Looking for the pressure that gives BaTiO3 (Amm2) a lattice parameter c of 5.69 Å (within 0.01 Å). Using SevenNet-l3i5+D3(BJ) in SevenNet. We can compute at 0, 3, 6 and 9 GPa and at no other settings.

At 0 GPa the value is 5.76 Å. Value too high at this point. Pressure usually shortens the lattice parameters, so we try 6 GPa next. The run gives 5.63 Å. From a straight line through the last two results: about 3.2 GPa. Nearest setting, 3 GPa, gives 5.69 Å. Target met. 3 GPa gives 5.69 Å. Total: three runs.

All runs so far, in the order they were made:

```
pressure (GPa)  c (Å)
0                5.76
6                5.63
3                5.69
```